Finding a chosen formation energy among crystals of space group R3m

Here we look for a crystal among 15 crystals of space group R3m with a formation energy of -0.5224 eV/atom, within 0.0900 eV/atom, calculating the formation energy with SevenNet-0+D3(BJ) in SevenNet 0.13.0 candidate by candidate. The volume per atom of each candidate comes from earlier calculations and is collected in the following table.

| candidate | volume per atom (Å³) |
|---|---|
| LaScSb2O6 | 17.9 |
| Mg2Sn3O5 | 15.4 |
| GaInSeS | 25.3 |
| LaAlO3 | 13.4 |
| AlCdAsSe | 25.0 |
| ScSbTeSe2 | 26.5 |
| Bi2Sb2Te5Se | 31.5 |
| Mg2Zn3Cd2Se7 | 25.3 |
| BiSb3Te3Se3 | 29.3 |
| ZnSnSe2 | 26.9 |
| NbSbN2Cl2 | 17.9 |
| Ga2In2SbAs3 | 27.1 |
| InGaZnO4 | 11.9 |
| GaInS2 | 23.6 |
| AlGaIn2P4 | 22.7 |

In earlier results for crystals of space group R3m, the ones with a larger volume per atom mostly had a higher formation energy as well. This serves as a guide for the search.

First up is Bi2Sb2Te5Se, with a result of -0.2345 eV/atom. That is too high, so the next candidate has a smaller volume per atom: BiSb3Te3Se3, with 29.3 Å³. It gives -0.2603 eV/atom. Too high. Moving to a smaller volume per atom, the next choice is Ga2In2SbAs3 (27.1 Å³), which yields -0.1602 eV/atom. This does not follow the rule of thumb: Ga2In2SbAs3 moves away from the target. Other factors besides the volume per atom play a part, so more candidates are tried. To bring the value down, a crystal with a smaller volume per atom is needed. GaInS2, with a volume per atom of 23.6 Å³, gives -0.6366 eV/atom. The last two results, joined by a straight line, suggest a volume per atom of about 24.4 Å³. Next is therefore AlCdAsSe, at 25.0 Å³, the nearest remaining candidate, giving -0.4970 eV/atom. This is the crystal that was being looked for, so the search ends here.